There are 9 crystals of three elements. We need one with a maximum zone-centre phonon frequency without LO shift of 362.20 cm⁻¹ within 30.00 cm⁻¹. Each candidate is run separately with WC in SIESTA 5.4.2.

Earlier calculations give the mean nearest-neighbour distance of each candidate:

```
candidate  structure  mean nearest-neighbour distance (Å)
SiGeO4          Cmmm                               1.8163
HfTiB4        P6/mmm                               1.9997
Ba2ZrTe4      I4/mmm                               2.9736
BaInBi      P6_3/mmc                               3.3057
YZn3C2        P6/mmm                               2.3511
Hg2SeS          R-3m                               2.7658
HfNiSi2       P4/mmm                               2.6815
ScGaO3          R-3c                               1.8795
Zr2N2O        I4/mmm                               2.0386
```

In earlier results for crystals of three elements, mean nearest-neighbour distance and maximum zone-centre phonon frequency without LO shift mostly move in opposite directions. A larger mean nearest-neighbour distance points to a lower maximum zone-centre phonon frequency without LO shift. The next candidate is picked on that basis.

Run 1 is ScGaO3. The maximum zone-centre phonon frequency without LO shift comes out at 641.16 cm⁻¹.

The result is above target. We move to a larger mean nearest-neighbour distance and pick YZn3C2 (2.3511 Å). Result: 403.84 cm⁻¹.

Too high. We choose HfNiSi2, with a larger mean nearest-neighbour distance of 2.6815 Å. It gives 361.00 cm⁻¹.

This crystal fits the target 362.20 cm⁻¹. The search ends here, after three runs.